Here, r2SCAN calculations in the unnamed plane-wave code locate the biaxial strain in the (0001) plane that gives AlGaCu2O4 (P-3m1) a volume per atom of 10.723 Å³ to within 0.030 Å³. Runs are possible at 0, +1, +2 and +3 % only.

At 0 %, the first calculation gives 10.391 Å³. The value so far is too low. Since stretching a crystal usually gives it more volume, the search moves to +1 %, which gives 10.562 Å³. A straight line through the two latest results meets the target near +1.9 %. The closest available setting is +2 %, which gives 10.732 Å³. The value falls within the tolerance of the target, which ends the search.